# Search for a given band gap in crystals that contain zinc

Which of 9 crystals that contain zinc reaches a band gap of 1.458 eV, within 0.100 eV? HSE03 calculations in the unnamed plane-wave code test one candidate at a time. Relaxation of the structures was done earlier with PBE, not with the method used here.

Each candidate's mean atomic mass is known beforehand and listed below.

```
candidate      structure  mean atomic mass (u)
ZnSiO3              C2/m                  28.3
Ba4ZnCd3Se4O4         Pm                  83.2
Zn4GaInO7       P6_3/mmc                  42.9
Mg2ZnCuO4            R3m                  30.2
BaZnSeO               Pm                  74.4
MgZnSi4O10          Amm2                  22.6
ZnBe3TeSe2S           Cm                  51.3
Mg2ZnGeO4            R3m                  31.3
InGaZnO4             R3m                  44.8
```

The choice is guided by earlier results for crystals that contain zinc: a higher mean atomic mass has mostly come with a smaller band gap. The search starts with InGaZnO4, which gives 2.559 eV. This is too high. The next candidate should have a higher mean atomic mass. ZnBe3TeSe2S, at 51.3 u, gives 2.388 eV. The result is too high. Next comes BaZnSeO, whose mean atomic mass is higher (74.4 u). It gives 1.732 eV. To come down, the next choice is Ba4ZnCd3Se4O4, whose mean atomic mass of 83.2 u is higher. It gives 1.285 eV. Search closed without a match. The results so far and the search rule place the wanted crystal at a mean atomic mass between 74.4 u and 83.2 u, but none of the untried candidates falls in that range. The closest result was that of Ba4ZnCd3Se4O4, at 1.285 eV.